We want the mean nearest-neighbour distance of RbKCd2O3 (R-3m) at 2.4215 Å, within 0.0030 Å. Calculations with PBE in CP2K tell us which pressure achieves this. Here the calculation accepts only a few settings, namely 0, 1, 2 and 3 GPa.

Our first setting is 2 GPa. It gives 2.3969 Å. The value so far is too low. Since pressure usually brings the atoms closer together, we move to 0 GPa, which gives 2.4459 Å. A linear estimate from the last two runs points to about 1.0 GPa. We run at 1 GPa, the closest setting we have, and get 2.4197 Å. With this value inside the tolerance, the search is complete after three runs.